This search examines 13 crystals of three elements for an effective electron mass of 0.22 mₑ, with a tolerance of 0.02 mₑ. Each candidate is calculated individually with r2SCAN+D3(BJ), using the unnamed plane-wave code. The candidates and their band gap, as known from earlier calculations, are given in the table below.

```
candidate  structure  band gap (eV)
GeSn2N4       P2_1/m           1.04
HfGe5N8          I-4           2.00
SiGeS4        I4_1/a           1.46
In8Se5S3        P3m1           0.96
ZnSi2H6       P2_1/c           2.79
Zr3HfS8        P-4m2           1.17
LiAsO2          P3m1           2.09
BaSr3O8         Immm           3.27
BiSb3Te6          Pm           0.40
MoTeSe           R3m           0.82
MgSb2O6         C2/m           2.14
ZnGe2H6       P2_1/c           2.85
BaSr2O3         Cmcm           3.19
```

The choice of candidates is guided by earlier results for crystals of three elements, in which a larger band gap mostly accompanies a larger effective electron mass. Starting with GeSn2N4, one obtains an effective electron mass of 0.15 mₑ. The value is below the target. A larger band gap is therefore sought, and SiGeS4 (1.46 eV) is calculated next, giving 0.39 mₑ. Drawing a straight line through the two most recent results, one expects the target at a band gap of roughly 1.16 eV. Among those left, Zr3HfS8 (1.17 eV) is nearest, and its result is 0.23 mₑ. This result matches the target within the tolerance, so the crystal is the one being looked for. The search required three runs.